### The bulk modulus of crystals that contain cadmium compared with a target value

Which of 10 crystals that contain cadmium has a bulk modulus of 72 GPa, within 1 GPa? The bulk modulus is calculated for one candidate at a time, with optB88-vdW in CP2K 2026.2. Earlier calculations provide the formation energy of every candidate. The values are shown below.

| candidate | structure | formation energy (eV/atom) |
|---|---|---|
| CaCdAu2 | Heusler | -0.6367 |
| Cd4TeSeS2 | P4mm | -0.5470 |
| CdGeAs2 | I-42d | -0.0901 |
| Cd3PbSe4 | Pm-3m | -0.5236 |
| CdPb3Se4 | Pm-3m | -0.5754 |
| Ga2CdS4 | spinel | -0.7602 |
| CdPbAs2 | I-42d | 0.0026 |
| Ca3Tl2Cd | P-3m1 | -0.4755 |
| La2CdS4 | spinel | -1.8499 |
| Cd4Te3S | Pm-3m | -0.4037 |

For crystals that contain cadmium, earlier results indicate that the bulk modulus mostly falls as the formation energy rises. Candidates were therefore chosen on this basis. For the first candidate, Cd4Te3S, a value of 52 GPa is found. Since the value is too low, a candidate with a lower formation energy is chosen. Ga2CdS4 (-0.7602 eV/atom) gives 73 GPa. The target of 72 GPa is matched within the tolerance by this crystal, and the search was closed after two runs.